# Finding a crystal with a target formation energy among crystals of four elements

The aim is to find, among 10 crystals of four elements, a crystal whose formation energy is -2.03 eV/atom to within 0.10 eV/atom. The formation energy was computed with SevenNet-0 in SevenNet 0.13.0, one candidate at a time.

We list below the mean atomic mass of all candidates, which is known beforehand.

| candidate | structure | mean atomic mass (u) |
|---|---|---|
| CoNiSiGe | P4mm | 54.59 |
| ZnAl2SiO6 | P4/mmm | 24.34 |
| ZrHfGe2O6 | P4/mmm | 51.10 |
| Al2Ga2SiO8 | Cm | 26.88 |
| Zr2HfSn3O9 | Cmmm | 57.40 |
| ZrTi2GeO8 | P-1 | 32.30 |
| Ge2Sb2Te3Se2 | Cm | 103.28 |
| LaYSc2O6 | P-3m1 | 41.37 |
| HfSi2GeO8 | Cm | 36.27 |
| ZnCrGaFe | P4mm | 60.74 |

Among crystals of four elements, a higher mean atomic mass mostly goes with a higher formation energy, according to earlier results. This guides which candidate to try next.

The first candidate is ZrTi2GeO8, whose formation energy comes out as -2.74 eV/atom.

Too low a value calls for a higher mean atomic mass. The next candidate is LaYSc2O6, at 41.37 u, and it gives -3.54 eV/atom.

For LaYSc2O6, the value moved away from the target instead of toward it. Clearly the mean atomic mass is not the only factor, but the search goes on. Since the result is too low, we moved to a higher mean atomic mass and calculated ZnCrGaFe (60.74 u), obtaining 0.00 eV/atom.

A straight line through the last two results puts the target at a mean atomic mass of about 49.63 u. Of the candidates left, ZrHfGe2O6 comes nearest (51.10 u), and it gives -2.07 eV/atom.

With this result, the crystal is identified after four runs.